## Adjustment of the pressure for a chosen band gap of CdTe (wurtzite)

Calculations with the unnamed plane-wave code at the PBEsol level were used to find the pressure for which the band gap of CdTe (wurtzite) lies within 0.03 eV of 0.89 eV. Only a fixed set of settings could be run, namely -1, 0, 0.3, 0.7, 1.5, 3, 5, 7.5 and 10 GPa.

A first run at 10 GPa resulted in 1.16 eV.
At the extreme setting used first, the result came out too high. This left settings on one side only, and the following run, at 7.5 GPa, gave 1.08 eV.
According to a linear estimate, the target lies at about 1.56 GPa. The run at 1.5 GPa, as close to this as the settings allow, gave 0.79 eV.
A straight line through the last two runs reaches the target at about 3.57 GPa. The nearest available setting is 3 GPa, and it gave 0.88 eV.
With this value inside the tolerance, I ended the search, having made four runs.